**Al2SeS (P-6m2): steering its band gap with the biaxial strain in the (0001) plane**

Calculations with PBE+D3(BJ) in VASP are used to find the biaxial strain in the (0001) plane at which the band gap of Al2SeS (P-6m2) comes to 1.326 eV, within 0.010 eV. The available runs cover -1.6, -0.8, 0, +0.8 and +1.6 % and nothing in between.

We start at 0 % and obtain 1.282 eV. That is too low, and a single run does not show which way to go, so a second run follows at -1.6 %. It gives 1.385 eV. A straight line through the last two runs reaches the target at about -0.68 %. The nearest available setting is -0.8 %, which gives 1.333 eV. This result falls inside the tolerance, and the search stops here.